# Search over biaxial strain in the (001) plane for a specified Fermi velocity of Ag3Pt (Cu3Au type)

This entry records a search for the biaxial strain in the (001) plane at which Ag3Pt (Cu3Au type) has a Fermi velocity of 9.774 ×10⁵ m/s, to within 0.010 ×10⁵ m/s. All runs use r2SCAN in GPAW 26.7.0. Calculations could be carried out only at the following settings: 0, +0.75, +1.5 and +2.25 %.

A first calculation was made at 0 %. It gave 9.489 ×10⁵ m/s.

Because the first run was made at the extreme setting and its result was too low, the search can proceed in one direction only. The run at +0.75 % followed and gave 9.528 ×10⁵ m/s.

The direction was correct but the step too small. Continuing to +1.5 % gave 9.637 ×10⁵ m/s.

A linear estimate from the last two results places the target near +2.44 %. The run at +2.25 %, the closest setting available, gave 9.767 ×10⁵ m/s.

This result falls within the accepted tolerance around the target of 9.774 ×10⁵ m/s. No further setting was tested.